Target for this search: a mean nearest-neighbour distance of 2.155 Å for Mg3Zn2O5 (R-3m), within 0.003 Å, set by choosing the share of Zn replaced by Cd. The runs are done with PBE in SIESTA. For now, the runs are limited to the settings 0, 25, 50, 75 and 100 %.

Starting at 25 %, the calculation gives 2.141 Å. Next comes 0 %, because the value is too low and one run alone does not tell which way to go. This gives 2.136 Å. Next, 100 % is chosen as the setting nearest to 95 %, where a straight line through the last two runs meets the target. It gives 2.203 Å.

The target lies between the results at 25 % and 100 %, so the next run is at 75 %, in between. It gives 2.172 Å. From the last two runs, a straight line puts the target at about 61 %. Closest to that is 50 %, with a result of 2.153 Å. Here the result falls within the tolerance around the target 2.155 Å, and the search ends.